The density of ZrTi3O8 (P-4m2) should come to 4.09 g/cm³, within 0.01 g/cm³. Runs with PBE in VASP 6.6.1 search for the biaxial strain in the (110) plane that gives it. Settings are limited to -3.6, -2.4, -1.2 and 0 %.

First run at 0 %: 4.04 g/cm³.
Because stretching a crystal usually lowers its density, a value that is too low points to −1.2 % as the next setting. It gives 4.09 g/cm³.
With this result inside the tolerance, the search is complete.